At what pressure does the mean nearest-neighbour distance of K2Sr8Si3S5 (Fmm2) come to 2.841 Å, within 0.002 Å? Calculations with r2SCAN in VASP will settle this. It is worth stating the constraint explicitly: the only settings available for runs are 0, 0.5, 1 and 1.5 GPa.

The first calculation is done at 0 GPa. It gives 2.863 Å.
The value so far is too high. Since pressure usually brings the atoms closer together, the next setting should lie on the side this indicates, and so we take 1 GPa, which gives 2.841 Å.
That meets the tolerance, and we can stop after two runs.